The question is which of 9 crystals of space group P6_3/mmc has a maximum zone-centre phonon frequency without LO shift of 460 cm⁻¹, to within 20 cm⁻¹. Candidates are calculated one after the other with PBEsol in the unnamed plane-wave code. The volume per atom of every candidate is known from earlier calculations. The following table collects these values.

| candidate | volume per atom (Å³) |
|---|---|
| ScAl3C3 | 11.50 |
| AlAgS2 | 19.27 |
| ScGa3C3 | 11.91 |
| ScTl3C3 | 16.64 |
| Ge | 22.82 |
| Sn | 34.89 |
| ScIn3C3 | 15.16 |
| AlAgSe2 | 22.75 |
| C | 5.63 |

For crystals of space group P6_3/mmc, the maximum zone-centre phonon frequency without LO shift has mostly decreased as the volume per atom increased in earlier results. The choice of the next candidate follows this pattern.

The search starts with C, which gives 1310 cm⁻¹.

The result is above the target. Moving to a larger volume per atom leads to Ge, whose volume per atom is 22.82 Å³. The calculation gives 285 cm⁻¹.

Drawing a straight line through the two latest results gives a volume per atom of roughly 19.89 Å³. Among those left, AlAgS2 lies nearest, at 19.27 Å³. It yields 490 cm⁻¹.

A linear estimate based on the two most recent results suggests a volume per atom of about 19.79 Å³. The nearest remaining crystal is AlAgSe2, whose volume per atom is 22.75 Å³. It gives 388 cm⁻¹.

The search ends without a match. The results so far and the rule that guided the search put the volume per atom of the wanted crystal between 19.27 Å³ and 22.75 Å³. None of the untried candidates falls in that range. The closest result was that of AlAgS2, at 490 cm⁻¹.